We search 8 films that contain selenium for one with an electron affinity of 4.4 eV, within 0.1 eV. Each candidate is calculated in turn with PBEsol in VASP. All calculations start from structures relaxed with LDA.

The table below lists the band gap of each candidate, taken from earlier calculations.

| candidate | crystal structure | film | band gap (eV) |
|---|---|---|---|
| Ge3Se2O4(101) | – | 7 Å, Se at the surface | 0.676 |
| Cd3TeSe2(10-10) | – | 11 Å, Te at the surface | 0.772 |
| TlSe(101) | I4/mcm | 10.3 Å | 0.537 |
| Cd2TeSe(11-20) | P3m1 | 8.8 Å | 1.604 |
| CdSe(10-10) | – | 11 Å, Se at the surface | 1.167 |
| BiSeI(010) | Pnma | 6.3 Å | 1.197 |
| Zn3Cd2Se2S3(11-20) | R3m | 7.9 Å | 2.101 |
| Hg2TeSe(11-20) | P3m1 | 4.4 Å | 1.536 |

Among films that contain selenium, a larger band gap has in earlier results mostly gone with a smaller electron affinity, and we use this to pick the next candidate.

1. For Cd2TeSe(11-20), the first candidate, the electron affinity is 3.9 eV.
2. Since the value is too low, we move to Cd3TeSe2(10-10), which has a smaller band gap (0.772 eV). The result is 4.2 eV.
3. We need a higher value, so we choose TlSe(101) with its smaller band gap of 0.537 eV. It gives 4.4 eV.

This crystal meets the target of 4.4 eV, so the search stops after three runs.